Which of 9 crystals of space group C2/m that contain oxygen has a bulk modulus of 91.5 GPa, within 2.0 GPa? The bulk modulus is calculated with MACE-MPA-0 in MACE, one candidate at a time.

Earlier calculations give the formation energy of each candidate, listed in the table below.

| candidate | formation energy (eV/atom) |
|---|---|
| Sr6Si2SO | −1.109 |
| Ca2TaBiO6 | −2.691 |
| Mg2CuHg3O6 | −1.227 |
| HfCdCu2O4 | −1.830 |
| Ba4TaGaO8 | −2.822 |
| BaSrCuO3 | −2.129 |
| La5YTa2O14 | −3.536 |
| Li4MgCdO4 | −1.852 |
| Mg6ZnCdO8 | −2.418 |

Earlier calculations on crystals of space group C2/m that contain oxygen show that the bulk modulus mostly decreases as the formation energy increases. This rule, which we apply only to crystals of space group C2/m that contain oxygen, guides the choice. The first candidate is Sr6Si2SO, and its bulk modulus comes out as 35.9 GPa. Too low. We therefore choose Mg6ZnCdO8, whose formation energy is lower (−2.418 eV/atom), and find 146.9 GPa. The linear estimate from the last two results is a formation energy of about −1.765 eV/atom. We take HfCdCu2O4, whose formation energy of −1.830 eV/atom is nearest, and obtain 101.2 GPa. Since the value is too high, we look for a higher formation energy. Mg2CuHg3O6, at −1.227 eV/atom, gives 90.7 GPa. Since this crystal meets the target, the search is finished after four runs.